Question: at which biaxial strain in the (001) plane does the density of SiO2 (rutile) reach 4.328 g/cm³, within 0.010 g/cm³? Calculations with PBEsol in Quantum ESPRESSO are used to find out. Runs can be done only at -2, -1, 0, +1 and +2 %.

Beginning with -1 %, the value comes out at 4.292 g/cm³.

Current value too low. As stretching a crystal usually lowers its density, -2 % is the setting to try now. It gives 4.354 g/cm³. Neither -2 % nor -1 % comes within the tolerance, though 4.328 g/cm³ lies between their results and no setting lies between them. Nearest: -2 %, with 4.354 g/cm³. Drawing a straight line between the results gives about -1.6 %.